The question here is which biaxial strain in the (001) plane brings the volume per atom of MnFe2Co2Ni7 (Pmmm) to 11.10 Å³ within 0.01 Å³. It is answered with PBE calculations in VASP 6.6.1. At settings other than -3, -2, -1 and 0 %, no runs could be done.

A first run at 0 % results in 11.19 Å³. Up to this point the value was too high. It is known that stretching a crystal usually gives it more volume, so the search moved to -2 % and obtained 11.00 Å³.

A linear estimate based on the last two runs points to about -0.9 %. We therefore run at -1 %, the closest available setting, and obtain 11.09 Å³. The difference from the target is within the tolerance, and the search was complete after three runs.

The complete set of runs, in the order in which they were made, is shown in the table below.

```
strain (%),volume per atom (Å³)
0,11.19
-2,11.00
-1,11.09
```